This search looks for the biaxial strain in the (010) plane that gives GeSnO4 (Pmn2_1) a volume per atom of 10.788 Å³, with a tolerance of 0.010 Å³. All runs use SevenNet-0+D3(BJ) in SevenNet 0.13.0. Runs are available only at -3, -2, -1 and 0 %.

The run at 0 % comes first and gives 10.964 Å³. It is known that stretching a crystal usually gives it more volume. The value so far being too high, -1 % was chosen next and gave 10.878 Å³. A linear estimate from the last two results puts the target near -2.0 %. The closest setting is -2 %, which gives 10.787 Å³. The target of 10.788 Å³ is met within the tolerance, and the search is complete.